# Finding the biaxial strain in the (0001) plane that gives Cr2WMoN4 (P3m1) a chosen mean nearest-neighbour distance

Which biaxial strain in the (0001) plane gives Cr2WMoN4 (P3m1) a mean nearest-neighbour distance of 2.075 Å, within 0.001 Å? To find out, we calculate the mean nearest-neighbour distance with PET-OMat-S in UPET 0.3.1 at several settings. We can carry out runs at -3.6, -2.4, -1.2 and 0 % and at no other settings.

The search opens with a run at 0 %, which gives 2.084 Å. So far the value is too high. Physics gives a clear hint here: stretching a crystal usually moves its atoms apart. Following that hint, we move to -1.2 % and obtain 2.075 Å. This is within the tolerance, and the search ends here after two runs.